Here the goal is a band gap of 4.56 eV for MgO (rock salt), within 0.02 eV, and the setting to vary is strain along [111] under uniaxial stress. All runs use PBEsol in VASP 6.6.1. The available runs are at 0, +1, +2 and +3 %, and computing at any other setting was not possible.

I began at 0 % and got 4.65 eV. With the first run at the end of the range already too high, the search could only move one way. Running +1 % gave 4.55 eV. That matches 4.56 eV within tolerance, so the search is done.